Question: at what pressure is the density of states near the Fermi level of Y2PTe2S (P-3m1) equal to 0.735 states/eV per atom, within 0.010 states/eV per atom? Method: r2SCAN calculations with VASP. Only the settings 0, 2, 4 and 8 GPa are available for runs.

We start at 0 GPa and get 1.001 states/eV per atom. The first result, taken at an end of the range, was too high. That leaves settings on one side only, so we go on with 2 GPa, which yields 0.913 states/eV per atom. Right direction, but not far enough. The next run, at 4 GPa, gives 0.842 states/eV per atom. A straight line through the last two runs reaches the target at about 7.0 GPa. The nearest available setting is 8 GPa, which gives 0.741 states/eV per atom. This is within the tolerance, so the search stops here.

For reference, the table gives every run in the order in which it was done.

| pressure (GPa) | DOS within 0.2 eV of the Fermi level (states/eV per atom) |
|---|---|
| 0 | 1.001 |
| 2 | 0.913 |
| 4 | 0.842 |
| 8 | 0.741 |